### Target ionisation energy: a search through films that contain tantalum

The question is which of 15 films that contain tantalum has an ionisation energy of 5.668 eV, within 0.100 eV. The ionisation energy is calculated with HSE06@PBE in GPAW 26.7.0, one candidate at a time. Each crystal structure was first relaxed with PBEsol. The present values were calculated afterwards. Input data: the band gap of each candidate, from earlier calculations.

```
candidate	crystal structure	film	band gap (eV)
BaTa2O6(100)	Pbam	9.1 Å	4.677
TaBiO4(110)	I4_1/amd	7.9 Å	4.356
LaTaO4(100)	I-4m2	4.0 Å	5.783
BaTaSbO6(11-20)	P312	5.4 Å	4.407
Ba2LaTaO6(010)	C2/m	6.1 Å	3.696
Li2TaNbO6(010)	Amm2	13.1 Å	5.400
Ta3P3S2O13(100)	–	10 Å, S at the surface	2.819
Ta3In3Se4O8(001)	–	8 Å, Se at the surface	1.167
TaBO4(110)	I4_1/amd	8.8 Å	5.328
Li4TaAlO6(010)	Amm2	15.5 Å	5.165
TaAgS3(001)	Pnma	6.1 Å	1.591
Ta3P3Se2O13(100)	–	10 Å, Se at the surface	2.042
Ta2SbN5(001)	–	10 Å, Sb at the surface	1.476
LiLa2TaO6(010)	P2_1/c	11.5 Å	5.163
Ta3N5(001)	Cmcm	5.1 Å	1.824
```

Guide for the search: earlier results for films that contain tantalum. In these, the ionisation energy is mostly higher where the band gap is larger. First, Ta3P3S2O13(100) is tried. Its ionisation energy is 6.970 eV. The value lies above the target. So the next candidate should have a smaller band gap. Ta2SbN5(001) is chosen, at 1.476 eV. Its result is 5.716 eV. The calculation for Ta2SbN5(001) gives 5.716 eV. The target is met after two runs.